Question: which of 10 antimony-doped crystals has a substitution energy of 7.95 eV, within 0.20 eV? We calculate the substitution energy with LDA in VASP, one candidate at a time.

Earlier calculations give the change in volume per atom for each candidate, as follows.

```
candidate	crystal structure	defect	change in volume (%)
Si2GeN4	R3m	Sb-doped, cell of 28 atoms	3.891
TaNbVN3	P3m1	Sb-doped, cell of 24 atoms	1.668
MoN	P6_3/mmc	Sb-doped, cell of 32 atoms	2.650
SiC	zinc blende	Sb-doped, cell of 54 atoms	1.563
Li3Bi	P6_3/mmc	Sb-doped, cell of 24 atoms	-1.163
MgAl2InSi2	Pmn2_1	Sb-doped, cell of 24 atoms	3.875
HfNiSn	half-Heusler	Sb-doped, cell of 24 atoms	-0.027
Si	I4_1/amd	Sb-doped, cell of 48 atoms	1.821
SrLi2GeS4	I-42m	Sb-doped, +0.8% biaxial strain in the (001) plane, cell of 32 atoms	1.489
Mg2ZnO3	P-3m1	Sb-doped, +1.2% biaxial strain in the (0001) plane, cell of 24 atoms	4.315
```

In earlier results for antimony-doped crystals, change in volume per atom and substitution energy mostly rise together: a larger change in volume per atom, a higher substitution energy. That tells us where to look. The first run, for Sb-doped Si2GeN4, gives 3.98 eV. The value falls short. A larger change in volume per atom should help, so Sb-doped Mg2ZnO3, at 4.315 %. It gives 8.02 eV. That fits, so the search stops with this crystal after two runs.